### Pressure needed for a given density in YPbPI2 (P-6m2)

At what pressure is the density of YPbPI2 (P-6m2) equal to 5.7 g/cm³, within 0.1 g/cm³? PBE+D3(BJ) calculations in the unnamed plane-wave code give the answer. The available settings are 0, 2, 4 and 6 GPa, and no others can be run.

The search starts at 0 GPa, with a result of 4.6 g/cm³. The current value is too low. It is known that pressure raises the density. This points to 2 GPa, and the run there gives 5.1 g/cm³. A linear estimate from the last two runs puts the target near 4.4 GPa. The closest setting, 4 GPa, gives 5.4 g/cm³. A straight line through the two latest runs points to about 6.0 GPa. The run at 6 GPa, closest to it, gives 5.7 g/cm³. This is within the tolerance of the target, so the search ends.

The table gives every run from this text in the order it was made.

```
pressure (GPa)  density (g/cm³)
0                           4.6
2                           5.1
4                           5.4
6                           5.7
```